We search 11 films that contain magnesium for one with an electron affinity of 0.653 eV, within 0.070 eV. Each candidate is calculated in turn with PBE0@PBE in GPAW. All calculations start from structures relaxed with PBE. The table below lists the band gap of each candidate, taken from earlier calculations.

| candidate | crystal structure | film | band gap (eV) |
|---|---|---|---|
| MgCdTe2(11-20) | R3m | 13.9 Å | 3.030 |
| CsMgHCl2(11-20) | – | 7 Å, H at the surface | 5.895 |
| Mg2SO(110) | P4/mmm | 19.4 Å | 5.100 |
| SrMgS2(001) | – | 12 Å, Mg at the surface | 3.327 |
| MgPbSeS(11-20) | R3m | 6.1 Å | 2.104 |
| MgZn3Se2S2(11-20) | P3m1 | 10.0 Å | 3.878 |
| MgZnO2(11-20) | R-3m | 4.6 Å | 2.598 |
| SrMg2N2(11-20) | P-3m1 | 7.3 Å | 2.298 |
| MgZnCdTe3(11-20) | P3m1 | 4.5 Å | 3.763 |
| MgZnCd2Te4(010) | Cm | 6.9 Å | 3.089 |
| MgZnSeS(11-20) | P3m1 | 10.1 Å | 4.147 |

The choice is guided by a trend seen in earlier results for films that contain magnesium: a larger band gap mostly means a smaller electron affinity.

1. The search begins with SrMg2N2(11-20). Its calculated electron affinity is 2.211 eV.
2. Since the value is too high, we move to MgZnSeS(11-20), which has a larger band gap (4.147 eV). The result is 2.987 eV.
3. With MgZnSeS(11-20), we moved away from the target, which the rule of thumb did not predict. The band gap alone does not decide the outcome. The search continues. We need a lower value, so we choose CsMgHCl2(11-20) with its larger band gap of 5.895 eV. It gives 0.682 eV.

So this is the crystal that matches the target of 0.653 eV, and the search ends.